# Which of the crystals of space group Cc has the wanted volume per atom

Among 11 crystals of space group Cc, the aim is one with a volume per atom of 12.770 Å³, within 0.600 Å³. Candidates are calculated one after another with PET-MAD-S 1.6+D3(BJ) in UPET. For every candidate, the mean atomic mass is known in advance:

```
candidate    mean atomic mass (u)
TaNbP2                         84
ZnCdSb3I                      112
AlAuSeS                        84
YAlGaN3                        38
MgAg2GeTeS3                    67
Si2GeN4                        26
AlInO3                         38
ZnSnAsP                        72
AlGa2Sb3                       89
HfGeN2O                        59
ScAlInN3                       38
```

For crystals of space group Cc, earlier results show a larger volume per atom mostly in those with a higher mean atomic mass. The search follows this.

AlGa2Sb3 comes first. The calculation gives 28.647 Å³. Too high. I moved to a lower mean atomic mass with Si2GeN4 (26 u), which gives 9.999 Å³. Since the value is too low, the next choice is YAlGaN3, whose mean atomic mass is higher at 38 u. The result is 12.690 Å³. That meets the target of 12.770 Å³, and the search stops after three runs.